We want the biaxial strain in the (001) plane at which Al2GaInN4 (Cm) has a minimum direct gap of 1.61 eV, within 0.01 eV. The calculations for this are done with PBE in CP2K 2026.2. The available settings are -2, -1, 0, +1 and +2 %, and runs can only be done at these values.

Our first run is at 0 %. It gives 1.57 eV. Since the value is too low and we do not yet know which way to go, we add a run at +2 %, which gives 1.44 eV.

The linear estimate from the last two runs is about -0.6 %. The closest setting we can use is -1 %, which gives 1.59 eV. We moved in the right direction, but not far enough yet. The next run is at -2 %, and it gives 1.61 eV. This falls within the tolerance, so the search is finished.